Which of 9 crystals that contain germanium has a density of 10.7 g/cm³, within 0.2 g/cm³? We compute the density one candidate at a time with PBE in VASP. The mean atomic mass is already known for all candidates:

```json
[
  {"candidate": "Ti3SiGe2", "structure": "P6_3/mmc", "mean atomic mass (u)": 52.8},
  {"candidate": "NbWSi2Ge2", "structure": "P4mm", "mean atomic mass (u)": 79.7},
  {"candidate": "MnAlGe", "structure": "P4/nmm", "mean atomic mass (u)": 51.5},
  {"candidate": "Si5Ge3C2", "structure": "I-4m2", "mean atomic mass (u)": 38.2},
  {"candidate": "GeO2", "structure": "P6_322", "mean atomic mass (u)": 34.9},
  {"candidate": "ZrNbGe2", "structure": "Immm", "mean atomic mass (u)": 82.3},
  {"candidate": "WSiGe", "structure": "Cmmm", "mean atomic mass (u)": 94.9},
  {"candidate": "Mn6GaGe", "structure": "P4/mmm", "mean atomic mass (u)": 59.0},
  {"candidate": "Ti2Si3Ge", "structure": "C2", "mean atomic mass (u)": 42.1}
]
```

Following earlier results for crystals that contain germanium, in which a higher mean atomic mass mostly came with a higher density, the choice is made accordingly. The search begins with NbWSi2Ge2, at 8.8 g/cm³. Since the value is too low, we pick WSiGe with its higher mean atomic mass (94.9 u) and obtain 10.8 g/cm³. This lies close enough to the target of 10.7 g/cm³, which makes this crystal the answer.